Which of 11 crystals of four elements has a formation energy of -1.73 eV/atom, to within 0.05 eV/atom? To answer this, candidates are calculated one after another with PBEsol in VASP 6.6.1.

Known values of the mean atomic mass are listed for each candidate in the table below.

| candidate | mean atomic mass (u) |
|---|---|
| Ga6InSb5P2 (R3m) | 86 |
| KLaSn2S6 (P4/mmm) | 61 |
| CsK3SeS5 (Cm) | 49 |
| Na6AsPSe8 (P-4) | 55 |
| K2TiBr2Cl4 (Imm2) | 48 |
| Ti3Ta2Co4Cu (P4mm) | 80 |
| Ta3Nb4WC4 (P3m1) | 96 |
| NiIr2Mo2Si4 (P3m1) | 83 |
| Cs2MnH3F3 (Fmm2) | 42 |
| BaCaCd2Si2 (Pmm2) | 76 |
| MgCd4Se4S (Imm2) | 82 |

The choice of candidates is guided by earlier results for crystals of four elements, in which a higher mean atomic mass mostly accompanies a higher formation energy.

Ta3Nb4WC4 is calculated first. Its formation energy is -0.55 eV/atom.

Since the result is too high, the search moves to a lower mean atomic mass. The candidate Na6AsPSe8, whose mean atomic mass is 55 u, gives -0.71 eV/atom.

This is too high, so a crystal with a lower mean atomic mass is taken next. The choice is K2TiBr2Cl4, with a mean atomic mass of 48 u, and it gives -1.76 eV/atom.

It is thus the crystal that was sought, and the search ends here.